Finding the biaxial strain in the (0001) plane that gives SnPbI4 (R-3m) the wanted volume per atom

The question is at which biaxial strain in the (0001) plane the volume per atom of SnPbI4 (R-3m) reaches 44.09 Å³, within 0.04 Å³. I answered it with optB88-vdW calculations in CP2K. The calculations can only be done at 0, +0.5, +1 and +1.5 %. Any answer has to come from that set.

I started at 0 % and got 43.78 Å³. The current value is too low, and stretching a crystal usually gives it more volume. That makes +0.5 % the sensible next step. It gave 43.97 Å³.

A straight line through the last two runs hits the target at about +0.82 %. The nearest setting available is +1 %, which gives 44.18 Å³. That's where the search stops, with no setting inside the tolerance. The target, 44.09 Å³, lies between what +0.5 % and +1 % give, and those two are neighbours. +1 % is the closer of the pair at 44.18 Å³, and linear interpolation puts the crossing near +0.79 %.

For reference, this table lists every run from above in the order they were done.

```
strain (%)  volume per atom (Å³)
0                          43.78
0.5                        43.97
1                          44.18
```